**Ti3VO8 (Cm): setting the lattice parameter c by changing the share of Ti replaced by Hf**

The target is a lattice parameter c of 6.6810 Å for Ti3VO8 (Cm), with a tolerance of 0.0100 Å. The share of Ti replaced by Hf is varied, and each setting is calculated with PBE in VASP. Only the values 0, 33.3, 66.7 and 100 % can be sampled in the calculations.

The search begins at 100 %, which gives 6.8673 Å. Run one used the outermost setting, and the value came out too high. The remaining settings are all on one side. The search moved to 33.3 %. This run gave 6.6744 Å. This is within the tolerance of the target. The search ends here. Between the runs, an interpolation puts the exact value of 6.6810 Å at about 35.6 %.